Which of 14 crystals that contain aluminium has a formation energy of −2.025 eV/atom, give or take 0.090 eV/atom? To answer this, we calculate the formation energy of one candidate after another, using LDA in Quantum ESPRESSO. From earlier calculations we know the mean nearest-neighbour distance of each candidate, and these values are collected in the table that follows.

```
candidate    structure  mean nearest-neighbour distance (Å)
Zr3Al3Cu2Pd      P-62m                                 2.57
AlIn2P3          P-3m1                                 2.61
TiAlMo2        Heusler                                 2.67
AlSb              Pa-3                                 2.63
Sc2AlN3         I4/mmm                                 2.08
Al2GaCu3O6        C2/m                                 1.85
AlCu2Mo3        P4/mmm                                 2.61
AlBSb2             R3m                                 2.36
Al3AsP2          I-4m2                                 2.37
Ti5AlRuC3          R3m                                 2.20
La2ScAlO6       P4/mmm                                 2.05
AlCo2Ru        Heusler                                 2.47
ZrAlIr4          F-43m                                 2.70
GaAlP2            P3m1                                 2.34
```

Among crystals that contain aluminium, earlier results show that the formation energy is mostly higher when the mean nearest-neighbour distance is larger, which gives us a sensible order in which to test the candidates. We start with TiAlMo2, whose formation energy comes out as −0.008 eV/atom. Too high. A crystal with a smaller mean nearest-neighbour distance should bring us closer, so we try Ti5AlRuC3 with 2.20 Å, which gives −0.757 eV/atom. The result lies above the target. Following the rule of thumb, we pick a crystal whose mean nearest-neighbour distance is smaller, namely Al2GaCu3O6 (1.85 Å), and obtain −2.106 eV/atom. This is the crystal we wanted, found after three runs.